This search concerns Al2In3As5 (R3m) and its volume per atom. The target is 25.17 Å³, with a tolerance of 0.04 Å³. The setting to vary is the biaxial strain in the (0001) plane, and the runs use GFN1-xTB in tblite 0.8.0. Calculations are available only at -1, 0, +1 and +2 %.

The first run is at 0 %. It gives 24.91 Å³. At this point the value is too low. The relevant fact is that stretching a crystal usually gives it more volume. This points to +2 % as the next setting. The run gives 25.41 Å³. A linear estimate from the last two runs puts the target near +1.0 %. The closest setting that can be used is +1 %. The run there gives 25.15 Å³. This value is close enough to 25.17 Å³. The search ends after three runs.